Tuning the density of GaInBi2O6 (P-6m2) by pressure

Target: density of 8.167 g/cm³ for GaInBi2O6 (P-6m2), within 0.010 g/cm³. Setting to vary: pressure. Calculations with PBEsol in VASP 6.6.1. Settings are limited to 0, 1.5, 3 and 4.5 GPa. Other values cannot be run.

First calculation at 0 GPa gives 8.082 g/cm³. The result is too low. From physics, pressure raises the density. So the search goes to 3 GPa. It gives 8.241 g/cm³.

From a straight line through the last two results: about 1.6 GPa. Nearest setting, 1.5 GPa, gives 8.162 g/cm³. This meets the target of 8.167 g/cm³. Done after three runs.